We search 12 crystals that contain cadmium for one with a mean nearest-neighbour distance of 2.23 Å, within 0.04 Å. Each candidate is calculated separately with PBEsol in VASP 6.6.1.

Each candidate's mean atomic mass is given here:

| candidate | structure | mean atomic mass (u) |
|---|---|---|
| Mg2ZnCdTe2O2 | Pm | 64 |
| Cd3Ge | Fm-3m | 102 |
| CdSn3Te4 | P-43m | 122 |
| AlCdCuO3 | P3m1 | 42 |
| NaCdCuTe2 | P-4m2 | 91 |
| Cd2Fe3Co3C2 | P4mm | 59 |
| CaCdAsCl | P-6m2 | 66 |
| AlIn3Cd2O8 | R-3m | 52 |
| Cd4Te2SeS | Amm2 | 102 |
| Cd6SeS5 | P-4m2 | 76 |
| ZnCd3Te2Se2 | Amm2 | 102 |
| MgCd2Sn2S5 | Imm2 | 65 |

In crystals that contain cadmium, a larger mean nearest-neighbour distance mostly goes with a higher mean atomic mass, according to earlier results. This guides the search.

The search begins with CdSn3Te4. The result is 2.93 Å. The value is above the target. We move to a lower mean atomic mass and try Cd6SeS5 (76 u), which gives 2.54 Å. Since the result is too high, the next candidate has a lower mean atomic mass: AlIn3Cd2O8, at 52 u, giving 2.06 Å. A straight line through the last two results puts the target at a mean atomic mass of about 60 u. Of the remaining crystals, Cd2Fe3Co3C2 comes nearest (59 u). It gives 2.05 Å. Cd2Fe3Co3C2 does not follow the rule of thumb and lands further off. The mean atomic mass is not the whole story. We go on. Since the result is too low, the next candidate has a higher mean atomic mass: CaCdAsCl, at 66 u, giving 2.68 Å. The linear estimate is a mean atomic mass of about 61 u. The closest remaining candidate is Mg2ZnCdTe2O2, at 64 u, which gives 2.20 Å. This crystal fits, and the search is done after six runs.